### Screening single layers for a prescribed in-plane Young's modulus

We search 12 single layers for an in-plane Young's modulus of 56.29 N/m within 4.00 N/m. The in-plane Young's modulus of each candidate is calculated separately with PBEsol in the unnamed code.

We list the mean nearest-neighbour distance of the candidates in the table below. The values are taken from earlier calculations.

\begin{tabular}{lr}
\hline
candidate & mean nearest-neighbour distance (Å) \\
\hline
Ti4BrN4Cl3 & 2.1468 \\
ZrHf2S6 & 2.5322 \\
ZrHfTe2SeS & 2.6721 \\
CrBrO & 2.1260 \\
Pb2SeS & 2.7256 \\
VS2 & 2.3317 \\
CdBr2 & 2.7681 \\
GaSe & 2.4447 \\
Ge2SeS & 2.4390 \\
Sn2SeS & 2.6251 \\
VWTe4 & 2.6699 \\
BaSr3I4F4 & 2.7982 \\
\hline
\end{tabular}

The choice of candidates is guided by earlier results for single layers. In these, the in-plane Young's modulus is mostly lower when the mean nearest-neighbour distance is larger.

Candidate 1 is ZrHf2S6. Its in-plane Young's modulus is 78.45 N/m.

The value lies above the target. The next choice is VWTe4, with a larger mean nearest-neighbour distance of 2.6699 Å. It gives 61.08 N/m.

The last two results, joined by a straight line, point to a mean nearest-neighbour distance of about 2.7079 Å. Pb2SeS is nearest among those left (2.7256 Å) and gives 48.91 N/m.

Drawing a straight line through the last two results gives a mean nearest-neighbour distance near 2.6918 Å. ZrHfTe2SeS, with a mean nearest-neighbour distance of 2.6721 Å, is the nearest candidate left and yields 54.11 N/m.

This crystal meets the target within the tolerance. The search is complete.